We look for the biaxial strain in the (0001) plane that gives WMoSe2S2 (P-6m2) a density of 7.317 g/cm³, within 0.020 g/cm³, using rev-vdW-DF2 calculations in CP2K. The available runs cover -3.6, -2.4, -1.2 and 0 % and nothing in between.

The first run, at 0 %, gives 7.175 g/cm³.

So far the result is too low, and stretching a crystal usually lowers its density. That points the search toward -1.2 %, where the value becomes 7.311 g/cm³.

This is within tolerance, so -1.2 % is the answer, giving 7.311 g/cm³ after two runs.